Among 11 crystals that contain phosphorus, we look for a maximum zone-centre phonon frequency without LO shift of 395.8 cm⁻¹ within 20.0 cm⁻¹, calculating one candidate after another with MACE-MPA-0 in MACE. For every candidate, the mean atomic mass is known beforehand and given below.

```
candidate       structure  mean atomic mass (u)
Al6As3P2N            P3m1                  38.6
Ti2Pb2P3Cl3         P-6m2                  70.9
Ga2AsP                R3m                  61.3
Al6InSb5P2            R3m                  67.7
ScNiP        half-Heusler                  44.9
AlB2Sb2P             P3m1                  53.8
NiPO4              P3_121                  25.6
AlGaPN                R3m                  35.4
Au3Bi2PS6           P-3m1                 102.7
Sr2SbPO6            Fm-3m                  42.4
CaMnPBr            P4/mmm                  51.5
```

For crystals that contain phosphorus, earlier results link a higher mean atomic mass to a lower maximum zone-centre phonon frequency without LO shift in most cases. Candidates are picked with this in mind.

First, AlGaPN: the result is 591.5 cm⁻¹. Too high. The next choice is AlB2Sb2P, whose mean atomic mass of 53.8 u is higher, and its result is 589.3 cm⁻¹. Since the value is above the target, we turn to Ti2Pb2P3Cl3, with a higher mean atomic mass of 70.9 u. It returns 323.9 cm⁻¹. From the last two results, a linear estimate points to a mean atomic mass of roughly 66.3 u. Among those left, Al6InSb5P2 is closest with 67.7 u. It returns 399.3 cm⁻¹. This crystal falls within the tolerance and is therefore the match. The search took four runs.